Search for a target minimum direct gap among crystals of space group P3m1 that contain nitrogen

Calculations with r2SCAN in Quantum ESPRESSO determine the minimum direct gap of 8 crystals of space group P3m1 that contain nitrogen, one at a time, until one comes to 5.27 eV, within 0.20 eV. All calculations use crystal structures relaxed previously with PBEsol. Below, each candidate is listed with its known mean atomic mass.

| candidate | mean atomic mass (u) |
|---|---|
| B2PN | 16.7 |
| AlBPN | 20.7 |
| Al2BN3 | 17.8 |
| ZnSiN2 | 30.4 |
| ScAlN2 | 25.0 |
| AlBN2 | 16.5 |
| YAlN2 | 36.0 |
| AlB5N6 | 13.8 |

For crystals of space group P3m1 that contain nitrogen, earlier results link the mean atomic mass to the minimum direct gap: where the mean atomic mass is higher, the minimum direct gap is mostly smaller. The choice of candidates follows this.

For ScAlN2, the first candidate, the minimum direct gap comes out as 3.75 eV. Since the value is below the target, Al2BN3 is chosen for its lower mean atomic mass of 17.8 u. Its result is 4.62 eV. Too low, so the search moves to a lower mean atomic mass. AlB5N6, with 13.8 u, gives 5.19 eV. The search ends with this crystal, which meets the target of 5.27 eV after three runs.